Problem: at which biaxial strain in the (0001) plane does the strain normal to the plane of VMoSe3S (P3m1) reach -0.5 %, within 0.1 %? We answer this with PBE+D3(BJ) calculations in VASP. Calculations are available only at the following settings: -2, -1, +1 and +2 %.

We begin at -2 % and obtain 1.1 %. Physics tells us that a crystal that is stretched in a plane usually gets thinner across it. With the current value too high, the search moves to +1 %, which gives -0.5 %. We have reached the target of -0.5 % within the tolerance, so we stop.